The aim is to find the share of Ge replaced by Si that brings the volume per atom of Ni2PdPtGe4 (Pm) to 15.225 Å³, to within 0.090 Å³. Calculations use MACE-MPA-0 in MACE. Runs can only be done at 0, 25, 50, 75 and 100 %.

Starting at 50 %, the calculation yields 14.351 Å³.
This lies below the target. A second run at 100 % sets the direction and gives 13.542 Å³.
Turning back to the other side, a run at 25 % returns 14.745 Å³.
The direction was right, so we push on to 0 %, which gives 15.262 Å³.
This lies within the tolerance of the target, so the search ends after four runs.